We ask at which biaxial strain in the (100) plane the mean nearest-neighbour distance of HfSeS (P2/m) reaches 2.6140 Å, within 0.0020 Å, and answer with rev-vdW-DF2 calculations in CP2K 2026.2. Runs are available at -3, -1.5, 0, +1.5 and +3 % and at no other setting.

We start at 0 % and obtain 2.5907 Å.

The value so far is too low. Since stretching a crystal usually moves its atoms apart, the search moves to +3 %, which gives 2.6150 Å.

This falls inside the tolerance, and no further run is needed.